We search 13 phosphorus-doped crystals for a gap between filled and empty levels of 0.39 eV, within 0.02 eV, with one PBEsol calculation in the unnamed code per candidate.

Earlier calculations give the following values of change in volume per atom for the candidates.

```
candidate   crystal structure                     defect  change in volume (%)
Li2O                     Pnma  P-doped, cell of 48 atoms                   7.5
Ca2Ga2O5                 Ima2  P-doped, cell of 36 atoms                   6.3
Sr3SnO                  Pm-3m  P-doped, cell of 35 atoms                  −1.4
Sc2O3                    C2/m  P-doped, cell of 45 atoms                   2.8
BaGeB2O6                  R-3  P-doped, cell of 40 atoms                   3.5
Al6C3N2                  R-3m  P-doped, cell of 44 atoms                   2.7
Y2O3                     Ia-3  P-doped, cell of 40 atoms                   2.1
AlAgTe2                 I-42d  P-doped, cell of 32 atoms                  −2.3
AgInTe2                 I-42d  P-doped, cell of 32 atoms                  −2.4
CsIO3                     R3m  P-doped, cell of 45 atoms                   3.7
Zn2GaAgSe4              I-42m  P-doped, cell of 32 atoms                  −0.9
MoO3                   P2_1/c  P-doped, cell of 32 atoms                  −1.1
WSi2                   P6_222  P-doped, cell of 27 atoms                   0.1
```

For phosphorus-doped crystals, earlier results indicate that the gap between filled and empty levels is mostly larger where the change in volume per atom is larger. This guides the choice. The search begins with P-doped Ca2Ga2O5, with a gap between filled and empty levels of 0.46 eV. Too high. The next candidate has a smaller change in volume per atom: P-doped CsIO3, at 3.7 %, gives 0.39 eV. This is the crystal sought, and the search ends.